Our question concerns Hf3Al3C5 (P6_3/mmc): for which biaxial strain in the (10-10) plane is its density equal to 8.493 g/cm³, within a tolerance of 0.020 g/cm³? We answer it by calculation, using VASP with r2SCAN. In the present case, a calculation can be run at -1, 0, +1 and +2 % only.

A first calculation is made at 0 %. The result is 8.636 g/cm³.

The current value is too high. From physics we expect the following: stretching a crystal usually lowers its density. Following this, we continue with +2 % and obtain 8.376 g/cm³.

A linear estimate from the last two runs places the target near +1.1 %. The closest setting we can use is +1 %, and there the result is 8.505 g/cm³.

This is within the tolerance of the target, so the search ends here after three runs.